## Search over biaxial strain in the (001) plane for a target density of states near the Fermi level in Sc6AlHgC2 (P4/mmm)

Using LDA in VASP, the biaxial strain in the (001) plane is varied until the density of states near the Fermi level of Sc6AlHgC2 (P4/mmm) lies within 0.005 states/eV per atom of 0.678 states/eV per atom. Relaxation of the crystal structures had been done beforehand with PBEsol. Only the settings -2.25, -1.5, -0.75 and 0 % were available for the runs.

Starting at 0 %, the calculation gives 0.779 states/eV per atom. Starting at the edge of the range produced a result that was too high. The search therefore continues on the one remaining side with −1.5 %, for which the calculation gives 0.707 states/eV per atom. From a linear estimate through the last two runs, the target lies near −2.10 %, so the next run is at −2.25 %, the closest setting available. It gives 0.677 states/eV per atom. This is within the tolerance, and the search ends after three runs.